**Mean nearest-neighbour distance of Hf5CN4 (R-3m) tuned by biaxial strain in the (0001) plane**

Goal: a mean nearest-neighbour distance of 2.2455 Å (within 0.0010 Å) for Hf5CN4 (R-3m), to be reached by adjusting the biaxial strain in the (0001) plane. All runs used PBEsol in SIESTA. Settings available for the runs: -2.4, -1.6, -0.8 and 0 %. Nothing in between could be run.

Run 1 was made at -1.6 % and gave 2.2387 Å. The value so far was too low. Since stretching a crystal usually moves its atoms apart, the next run used -0.8 %, on the side this pointed to, and gave 2.2452 Å. The search ended here, since the result was inside the tolerance. Total: two runs.